For SiO2 (rutile), the transverse strain should reach 0.209 %, within 0.040 %. The strain along [100] under uniaxial stress needed is found with PBE in SIESTA. The choice is limited to -1.6, -0.8, +0.8 and +1.6 %, since runs are possible only there.

Starting at -1.6 %, the value is 0.424 %. So far the result is too high, and a crystal that is stretched in one direction usually shrinks across it. The search therefore continues with -0.8 %, giving 0.214 %. This meets the target of 0.209 % within the tolerance after two runs.